This search covers 10 arsenic-doped crystals. The goal is a change in volume per atom of 2.0 %, within 0.1 %. Candidates are calculated one at a time with HSE06 in the unnamed code. Previous calculations provide the distance to the site's neighbours for all candidates. They are listed in the following table.

```
candidate	crystal structure	defect	mean distance to neighbours (Å)
KPH2O4	Fdd2	As-doped, cell of 32 atoms	1.69
V3Si	Pm-3n	As-doped, cell of 32 atoms	2.63
BiSeO	I4/mmm	As-doped, cell of 30 atoms	2.31
ScInTe2	R3m	As-doped, cell of 28 atoms	2.74
TiFe4Si3	P4/mmm	As-doped, cell of 32 atoms	2.38
V3Ge	Pm-3n	As-doped, cell of 32 atoms	2.62
PbSe2	I4/mcm	As-doped, cell of 24 atoms	2.38
AgBC4N4	P-43m	As-doped, cell of 40 atoms	1.64
InGaZnO4	R3m	As-doped, cell of 28 atoms	2.25
Nb3Si	Pm-3n	As-doped, cell of 32 atoms	2.86
```

The choice is guided by earlier results for arsenic-doped crystals. In those, the distance to the site's neighbours and the change in volume per atom mostly move in opposite directions. A larger distance to the site's neighbours therefore points to a smaller change in volume per atom.

1. We start with As-doped V3Ge. The result is −0.4 %.
2. This is too low. So we pick a crystal with a smaller distance to the site's neighbours: As-doped KPH2O4, with 1.69 Å. It gives 2.0 %.

This crystal meets the tolerance. The search ends after two runs.